The aim was to find the biaxial strain in the (0001) plane at which the mean nearest-neighbour distance of BaSrO2 (R-3m) reached 2.6416 Å, within 0.0040 Å. This was answered with PBE calculations in the unnamed code. Only the settings -4.5, -3, -1.5 and 0 % were available for the runs.

A first run at 0 % gave 2.6674 Å. The result up to this point was too high, and stretching a crystal usually moves its atoms apart. The search therefore went on with -3 %, which gave 2.6301 Å. The last two runs, joined by a straight line, met the target near -2.1 %. The next run used -1.5 %, as near as was available, and gave 2.6486 Å. Between the neighbouring settings -3 % and -1.5 % the result passed through 2.6416 Å, but no available setting came within the tolerance. The closest result, 2.6486 Å, came from -1.5 %. A linear estimate put the crossing at about -2.1 %.